Calculations with VASP at the G0W0@PBE level were carried out candidate by candidate to find which of 13 crystals that contain sodium has a minimum direct gap of 5.19 eV within 0.30 eV. The geometries were taken from earlier relaxations performed with PBE.

The previously known mean atomic masses of the candidates are collected in the following table.

| candidate | mean atomic mass (u) |
|---|---|
| Na2AuP (Cmcm) | 68.5 |
| NaS (P6_3/mmc) | 27.5 |
| Na2Te (antifluorite) | 57.9 |
| NaCaIn3P4 (P-43m) | 59.0 |
| CsNaF2 (R-3m) | 48.5 |
| Na2TaNbO6 (Fm-3m) | 41.6 |
| NaNbBi2O6 (P4mm) | 63.0 |
| NaLiNbPS6 (R3) | 34.6 |
| Na2TiCl6 (Fm-3m) | 34.1 |
| NaHF2 (R-3m) | 15.5 |
| KNaNbSbO6 (F-43m) | 37.3 |
| NaLi3H4 (Pmmm) | 6.0 |
| NaNbO3 (Amm2) | 32.8 |

Earlier results for crystals that contain sodium show that those with a higher mean atomic mass mostly have a smaller minimum direct gap. This guides the choice among the candidates.

1. A first calculation for NaHF2 gives 11.34 eV.
2. The value lies above the target, and the next candidate, Na2Te, has a higher mean atomic mass of 57.9 u. It yields 3.40 eV.
3. On a linear estimate, the target should be met at a mean atomic mass near 48.3 u. CsNaF2, with a mean atomic mass of 48.5 u, is the nearest of the remaining crystals and gives 8.62 eV.

The search therefore concludes without finding a suitable crystal. According to the guiding rule and the values obtained so far, the mean atomic mass of the wanted crystal should lie between 48.5 u and 57.9 u, but every untried candidate lies outside this window. The nearest value, 3.40 eV, was found for Na2Te.